We determine the strain along [001] under uniaxial stress at which PdPtTe2 (Pmmm) attains a density of states near the Fermi level of 0.18 states/eV per atom to within 0.01 states/eV per atom, using WC in GPAW 26.7.0. All structures had been relaxed with PBEsol prior to these calculations. Calculations are available only at -1.5, 0, +1.5 and +3 %.

At -1.5 %, the initial calculation yields 0.16 states/eV per atom.

The opening run at the edge of the range produced a value that is too low. With one side excluded, the search continues at 0 %, which yields 0.19 states/eV per atom. No further adjustment is required, as this result meets the tolerance.